**Target lattice parameter a of Zn3SnTe4 (P4/mmm): search over the pressure**

The lattice parameter a of Zn3SnTe4 (P4/mmm) is to be brought to 4.217 Å, within 0.006 Å, by choosing the pressure. Calculations use PBE in VASP 6.6.1. Only the settings 0, 1, 2 and 4 GPa are available for calculation.

A first calculation at 0 GPa gives 4.229 Å. The last result was too high. The relevant physical fact is that pressure usually shortens the lattice parameters. Accordingly, 2 GPa was chosen next. This run gave 4.175 Å. The target is bracketed by the runs at 0 GPa and 2 GPa. The run at 1 GPa yields 4.201 Å. The settings 0 GPa and 1 GPa are neighbours among those available. The target of 4.217 Å lies between their results. Neither result is within the tolerance. The closer one comes from 0 GPa, with 4.229 Å. A straight line between the two results reaches the target at about 0.4 GPa.